Which of the crystals that contain sulfur has the wanted band gap

Among 12 crystals that contain sulfur, which one has a band gap of 1.63 eV, within 0.10 eV? To answer this, we calculate the band gap with PBE0 in VASP, one candidate after another. The structures used here come from an earlier relaxation with r2SCAN.

The mean atomic mass requires no new calculation. The table shows it for every candidate.

```
candidate,structure,mean atomic mass (u)
CuSiSbS,R3m,61.4
CdAg2SnS4,Ama2,71.9
Ga2S3,Imm2,47.1
CdHgTeS,Pmm2,118.2
GaInTeS2,Imm2,75.3
CdHgSeS,Pmm2,106.0
Li2MgSnS4,Pc,35.6
ScAg2BiS4,P2/m,74.7
Mg3ZnSeS3,Pm,39.2
CdHg2Se2S,Imm2,117.3
SrCu2S2,I4/mmm,55.8
CsTaS3,P6_3mc,82.0
```

Among crystals that contain sulfur, a higher mean atomic mass mostly goes with a smaller band gap. We use this to guide the search. First, Mg3ZnSeS3 is calculated. Its band gap is 4.45 eV. Too high. We move to a higher mean atomic mass and select CdHgSeS, with 106.0 u. There the value is 1.54 eV. This is the crystal we were looking for.